One candidate at a time, PET-OMAD-S calculations in UPET give the Young's modulus of 13 crystals that contain strontium, until one reaches 86 GPa within 3 GPa.

Previous calculations supply the following values of mean nearest-neighbour distance:

| candidate | mean nearest-neighbour distance (Å) |
|---|---|
| Sr3Ca3ZnAu2Hg (Amm2) | 3.139 |
| SrCa2BiN (P4/mmm) | 2.666 |
| Sr3CaO4 (Pm-3m) | 2.523 |
| SrGa2 (P6/mmm) | 2.791 |
| SrLiP (P6_3/mmc) | 2.736 |
| Sr2TeSe (P4/mmm) | 3.210 |
| SrCl2 (fluorite) | 2.991 |
| BaSr3 (Fm-3m) | 4.096 |
| SrI2 (fluorite) | 3.422 |
| Sr2IN (R-3m) | 2.827 |
| SrPd (Cmcm) | 2.942 |
| SrCa3Si8 (C222) | 2.559 |
| SrMg2 (P6_3/mmc) | 3.344 |

Previous work on crystals that contain strontium shows that their mean nearest-neighbour distances and Young's moduli mostly move in opposite directions, which guides the selection. The calculation for SrPd, the first candidate, gives 51 GPa. To raise the result, we choose SrCa3Si8, whose mean nearest-neighbour distance of 2.559 Å is smaller. The calculation gives 96 GPa. A straight line through the last two results puts the target at a mean nearest-neighbour distance of about 2.644 Å. Of the remaining candidates, SrCa2BiN comes nearest, with 2.666 Å, and it gives 105 GPa. The calculation for SrCa2BiN moved away from the target. The mean nearest-neighbour distance is therefore not the only guide, but the search goes on. To lower the result, we choose Sr2IN, whose mean nearest-neighbour distance of 2.827 Å is larger. The calculation gives 66 GPa. The last two results, joined by a straight line, reach the target at a mean nearest-neighbour distance of about 2.744 Å. Next comes SrLiP, the closest left at 2.736 Å, which gives 84 GPa. Its value matches the target of 86 GPa within the tolerance, so this is the crystal the search looked for.